A target density of states near the Fermi level for HfCo2Si2 (I4/mmm) and the pressure that yields it

At which pressure does the density of states near the Fermi level of HfCo2Si2 (I4/mmm) reach 0.503 states/eV per atom, within 0.004 states/eV per atom? We answer this with calculations using PBE in VASP. Settings in between cannot be run. The allowed settings are 0, 4, 8, 12 and 16 GPa.

We start at 0 GPa. The result is 0.529 states/eV per atom. The first run sits at one end of the available settings. Its value is too high. Settings on one side remain to be tried. Next comes 4 GPa, with a result of 0.505 states/eV per atom. The value lies within the tolerance. We stop after two runs.